Matching a target density of states at the Fermi level within a set of crystals that contain yttrium

Target: a density of states at the Fermi level of 1.14 states/eV per atom, within 0.05 states/eV per atom, among 9 crystals that contain yttrium. Each candidate is calculated in turn with PBEsol in GPAW. Earlier calculations give the following values of mean nearest-neighbour distance for the candidates.

```
candidate  structure  mean nearest-neighbour distance (Å)
YNbC2           R-3m                                 2.30
YInN2         P4/mmm                                 2.38
YGa2          P6/mmm                                 2.66
YNb          WC type                                 3.15
YNb             R-3m                                 3.15
YTaC2           R-3m                                 2.29
YHfC2           R-3m                                 2.36
YSc2N3         P-3m1                                 2.28
YAl2Si2        P-3m1                                 2.58
```

Among crystals that contain yttrium, a larger mean nearest-neighbour distance has mostly gone with a higher density of states at the Fermi level in earlier results. The choice is guided by this.

1. First candidate: YInN2. Result: 0.02 states/eV per atom.
2. Below target, so the next candidate has a larger mean nearest-neighbour distance: YNb (WC type) at 3.15 Å, giving 1.17 states/eV per atom.

This crystal meets the target. The search was completed in two runs.